Targeting a given band gap within crystals of space group I-42m that contain oxygen

The search covers 11 crystals of space group I-42m that contain oxygen, looking for a band gap of 2.5 eV with a tolerance of 0.1 eV. Each candidate is calculated separately with r2SCAN in the unnamed code. For each candidate, the formation energy is known from earlier calculations and appears in the following table.

```
candidate    formation energy (eV/atom)
Na3NbO8                           -1.46
LaScGa2O6                         -2.81
BaSrZr2O6                         -3.58
Hf3SnO8                           -3.25
SrCaSn2O6                         -2.45
Ta3NbGa4O16                       -2.58
GeSn3O8                           -1.71
ZrHf2SnO8                         -3.24
ZrTi3O8                           -3.35
ScAl2BiO6                         -2.79
Ba6SiSnO10                        -2.83
```

The choice is guided by earlier results for crystals of space group I-42m that contain oxygen: in these, a higher formation energy mostly comes with a smaller band gap.

The search opens with ZrTi3O8, at 2.9 eV.

The value is too high, which points to a higher formation energy. The next candidate, Ba6SiSnO10 at -2.83 eV/atom, gives 2.5 eV.

This crystal meets the target of 2.5 eV, so the search ends after two runs.